The pressure is sought at which the minimum direct gap of ZnSO4 (F-43m) comes to 4.949 eV (tolerance 0.030 eV). Method: PBEsol in GPAW 26.7.0. All structures had been relaxed with PBE first. Runs are possible only at 0, 1.5, 3, 4.5 and 6 GPa.

A first run at 0 GPa yields 4.274 eV. Since the first run, at an end setting, already gave a value that is too low, only one side is left. Next: 3 GPa, giving 4.646 eV. The last two runs, joined by a straight line, point to about 5.4 GPa. At 6 GPa, the closest available, the result is 4.946 eV. The result is close enough to 4.949 eV, so the search is complete after three runs.